The task is to find, among 9 crystals of three elements, a crystal with a median optical transition energy of 8.39 eV, within 0.30 eV. The median optical transition energy is computed for one candidate after another, using mBJ in VASP 6.6.1. Before these calculations, all structures had been relaxed with HSE06.

We already know the band gap for every candidate from earlier calculations. They are collected in the following table.

| candidate | structure | band gap (eV) |
|---|---|---|
| Mg3BN3 | P4/mmm | 1.29 |
| BeGeP2 | I-42d | 1.66 |
| MgGeP2 | I-42d | 2.27 |
| PbTiO3 | P4mm | 2.62 |
| CaHF | half-Heusler | 7.14 |
| Mg3ZnS4 | P-43m | 4.52 |
| TiSnO3 | P4mm | 1.58 |
| LaInO3 | cubic perovskite | 1.80 |
| MgSiO3 | R-3 | 8.20 |

Among crystals of three elements, a larger band gap mostly goes with a higher median optical transition energy. This is known from earlier results. It helps us choose the next candidate.

A first calculation for BeGeP2 yields a median optical transition energy of 5.35 eV. This is too low. So we choose a crystal with a larger band gap: Mg3ZnS4, with 4.52 eV. It gives 8.34 eV. This lies within the tolerance. The search therefore stops at this crystal.